For In2O3 (P3_121), we ask which biaxial strain in the (11-20) plane gives an in-plane stress of −1.6 GPa, with a tolerance of 0.2 GPa, and answer it with MACE-MPA-0 runs in MACE. Runs can be performed at -1, -0.5, +0.5 and +1 %, but not at any intermediate setting.

A first run at −0.5 % gives −1.2 GPa.

Because more stretching needs more tensile stress, a value that is too high points toward −1 %. That run gives −2.4 GPa.

No available setting meets the tolerance. The neighbours −1 % and −0.5 % bracket the target of −1.6 GPa, and −0.5 % comes closest at −1.2 GPa. Linear interpolation puts the target near −0.67 %.